Crystals of space group P6_3mc: screening by transverse speed of sound

This entry searches 9 crystals of space group P6_3mc for a transverse speed of sound of 2.189 km/s within 0.090 km/s. Each candidate is calculated in turn with GFN1-xTB in tblite 0.8.0.

Earlier calculations give the mean nearest-neighbour distance of each candidate, listed below.

```
candidate	mean nearest-neighbour distance (Å)
Al3As2P	2.3941
Ga4SbAs3	2.5207
Ga2InP3	2.4489
Ga2InAs3	2.4857
In3AsP2	2.5898
B4P3N	1.7545
In3As2P	2.6034
SiSn	2.6134
GeC	2.0038
```

Within crystals of space group P6_3mc, earlier data link a larger mean nearest-neighbour distance with a lower transverse speed of sound in most cases. This guides the choice, and the rule is not applied beyond crystals of space group P6_3mc.

Starting with B4P3N, the calculated transverse speed of sound is 7.356 km/s. Above target, so a larger mean nearest-neighbour distance is needed. SiSn, at 2.6134 Å, gives 2.136 km/s. This crystal is the one sought, and the search ends after two runs.